For SnPbSeO2 (I4mm), which pressure brings the volume per atom to 17.34 Å³, within 0.10 Å³? Each trial is a MACE-MPA-0 calculation in MACE. The available settings are 0, 3, 6 and 9 GPa. There are no runs at any other setting.

Starting point: 0 GPa, which gives 18.02 Å³.
The value so far is too high. Since pressure lowers the volume per atom, the next setting to try is 6 GPa, on the side that this points to. It gives 16.62 Å³.
A linear estimate from the last two runs gives about 2.9 GPa. The closest available setting is 3 GPa, and it gives 17.29 Å³.
That is close enough to 17.34 Å³, within the tolerance, so the search ends after three runs.